### Matching a wanted maximum atomic spin moment within crystals of space group I4_1/amd

We search 11 crystals of space group I4_1/amd for a maximum atomic spin moment of 6.5 μB, within 0.2 μB, calculating one candidate after another with PBE+U in VASP.

We already have the volume per atom for all candidates from earlier calculations. Here they are.

| candidate | volume per atom (Å³) |
|---|---|
| EuZn3Ru8 | 15.8 |
| GdNi9Si2 | 12.3 |
| Fe2Tc2O7 | 11.6 |
| Gd2Hg2Pt4As3 | 21.1 |
| Ni2SbO5 | 13.3 |
| Cr2SbO5 | 13.8 |
| FeAg2F5 | 19.0 |
| Fe2Sb2O7 | 12.2 |
| GdNiCu8Ge2 | 14.0 |
| Ni2PO5 | 10.8 |
| Ni2AsO5 | 11.9 |

Among crystals of space group I4_1/amd, a larger volume per atom has mostly gone with a larger maximum atomic spin moment in earlier results. That guides which candidate we try.

The first candidate is Ni2SbO5, and its maximum atomic spin moment comes out as 1.7 μB.

Below the target, so a larger volume per atom is next: Gd2Hg2Pt4As3 with 21.1 Å³. Result: 6.9 μB.

Since that is too high, we choose EuZn3Ru8, with a smaller volume per atom of 15.8 Å³, and obtain 6.6 μB.

That matches the target 6.5 μB within the tolerance, so this is the crystal we wanted.